Among 14 films that contain tellurium, I want the one whose ionisation energy comes to 5.41 eV within 0.04 eV. The ionisation energy is calculated with PBEsol in VASP, candidate by candidate.

The band gap of every candidate is known from earlier calculations. I list them here.

| candidate | crystal structure | film | band gap (eV) |
|---|---|---|---|
| CdTe(11-20) | wurtzite | 6.9 Å | 1.8 |
| TeO2(001) | P4_12_12 | 9.3 Å | 2.4 |
| Zn4HgTe2Se3(11-20) | R3m | 6.2 Å | 1.5 |
| GaAgTeSe(11-20) | P3m1 | 9.6 Å | 0.8 |
| LiBiTeSe(100) | Pmn2_1 | 4.5 Å | 1.2 |
| MgCdTeS(11-20) | P3m1 | 4.3 Å | 2.7 |
| AlInTe3(0001) | R-3 | 19.5 Å | 0.1 |
| Be3Te2O(110) | – | 12 Å, O at the surface | 0.6 |
| SiTe2(110) | I-42d | 11.1 Å | 1.0 |
| Ge3Sn2Te3Se2(010) | Cm | 8.3 Å | 0.5 |
| SnPbTeSe(11-20) | R3m | 6.6 Å | 0.3 |
| Cd3Te2Se(100) | Imm2 | 4.5 Å | 2.0 |
| MgCdTe2(11-20) | P3m1 | 9.1 Å | 2.1 |
| Zn5Te2S3(100) | C2 | 17.8 Å | 1.2 |

Among films that contain tellurium, a larger band gap has mostly gone with a higher ionisation energy in earlier results, so I let the band gap guide my choice.

I begin with Be3Te2O(110) and get 4.58 eV. Since the value is too low, I pick Cd3Te2Se(100), whose band gap is larger at 2.0 eV. Result: 5.48 eV. The linear estimate from the last two results is a band gap of roughly 1.9 eV. The closest remaining candidate is CdTe(11-20), at 1.8 eV. Result: 5.48 eV. That is above the target. I move to a smaller band gap and take Zn4HgTe2Se3(11-20) (1.5 eV), which gives 5.39 eV. This is the crystal sought. Search finished after four runs.